Using GLLB-SC in GPAW, we go through 8 crystals that contain calcium one by one, looking for an effective hole mass of 1.4 mₑ within 0.1 mₑ. For the structures, we relied on a prior relaxation with HSE06.

Below is the minimum direct gap of each candidate, as found in earlier calculations.

| candidate | structure | minimum direct gap (eV) |
|---|---|---|
| CaF2 | fluorite | 13.1 |
| CaO | rock salt | 7.6 |
| Ca2SiSnP4 | I-4 | 3.0 |
| Ca2SiO4 | I4/mmm | 8.7 |
| SrCa2SbN | P4/mmm | 1.6 |
| CaSn2O5 | C2/c | 4.1 |
| CaSe | CsCl type | 2.3 |
| SrCa2AsN | P4/mmm | 1.8 |

Among crystals that contain calcium, a larger minimum direct gap has mostly gone with a larger effective hole mass in earlier results. We use that to guide the choice.

First up is CaO, with an effective hole mass of 1.1 mₑ. Below the target. Ca2SiO4 has a larger minimum direct gap, 8.7 eV, and gives 1.4 mₑ. With that, the crystal we were after is found, after two runs.